At which pressure does the lattice parameter a of CdPbTeSe (R3m) reach 4.1859 Å within 0.0060 Å? Determined by calculations with PBEsol in GPAW. The available settings are limited to 0, 1.5, 3, 4.5 and 6 GPa.

Run 1 at 0 GPa: 4.2728 Å.
Current value: too high. Because pressure usually shortens the lattice parameters, the search moves to 1.5 GPa and obtains 4.2383 Å.
Still short of the target after a step the right way. At 4.5 GPa, further on, the result is 4.1820 Å.
That matches 4.1859 Å within tolerance, and the search stops here, after three runs.
Interpolation between runs puts exactly 4.1859 Å at about 4.29 GPa.